We look for the biaxial strain in the (0001) plane that gives ScGa2InO6 (R3) a density of 6.26 g/cm³, to within 0.01 g/cm³, using LDA in VASP 6.6.1. We can run the calculations only at -1.5, -1, -0.5 and 0 %.

Starting point 0 %. Result: 6.23 g/cm³.

So far the value is too low, and stretching a crystal usually lowers its density. This points to -1 % as the next setting. It gives 6.29 g/cm³.

Drawing a straight line through the last two points puts the target near -0.50 %. At -0.5 %, the nearest option, we obtain 6.26 g/cm³.

That is within the tolerance. The search takes three runs in total.